Aim: find which of 9 crystals that contain germanium has a minimum optical phonon frequency of 136.9 cm⁻¹, within 4.0 cm⁻¹. The minimum optical phonon frequency is calculated with PBEsol in GPAW, one candidate at a time.

Known values of bulk modulus from earlier calculations are given in the table for each candidate.

```
candidate         bulk modulus (GPa)
TiMoGe2 (P4mm)                   168
ScGeSe2I (I-4m2)                  44
GeC3O8 (C2)                       93
Si7Ge8Sn (P-4m2)                  78
SiGe2 (Imm2)                      78
Hf2SiGeO8 (P2/m)                 243
SiGe3Sn2 (P3m1)                   60
Si7Ge (Amm2)                      91
Al2GeSe (I-42d)                   60
```

Earlier data on crystals that contain germanium: bulk modulus and minimum optical phonon frequency mostly rise together. So a higher bulk modulus points to a higher minimum optical phonon frequency. This guides the selection.

The search starts with Si7Ge8Sn. Result: 42.8 cm⁻¹.

Below the target. Next candidate: TiMoGe2, with a higher bulk modulus of 168 GPa. Result: 134.6 cm⁻¹.

This is the crystal we were looking for. No further candidate is needed.